We want the biaxial strain in the (0001) plane at which YScN2 (P3m1) has a volume per atom of 12.92 Å³, to within 0.03 Å³. The runs below use PBEsol in VASP. Keep in mind that the calculations are available at -1, 0, +1 and +2 % and at no other settings.

The first run, at 0 %, gives 12.73 Å³. The current value is too low, and stretching a crystal usually gives it more volume. This points to +2 % as the next setting. The run gives 13.11 Å³.

From a linear estimate through the last two points, the target should be reached at roughly +1.0 %. Running at the nearest setting, +1 %, gives 12.92 Å³. This falls inside the tolerance, so no further runs are needed. In total the search took three runs.